The question is at which biaxial strain in the (010) plane the density of TiTaN2 (Imm2) reaches 10.081 g/cm³, within 0.030 g/cm³. I answered it with PBE calculations in GPAW. Runs are only possible at 0, +1, +2 and +3 %, so I'll stick to those.

First I tried 0 %. That gives 10.253 g/cm³. The result so far is too high, and stretching a crystal usually lowers its density. That points to +2 %, and the run there gave 9.912 g/cm³. A straight line through the last two runs reaches the target at about +1.0 %. The nearest setting I can use is +1 %, which gives 10.080 g/cm³. Since this is within the tolerance, I ended the search here.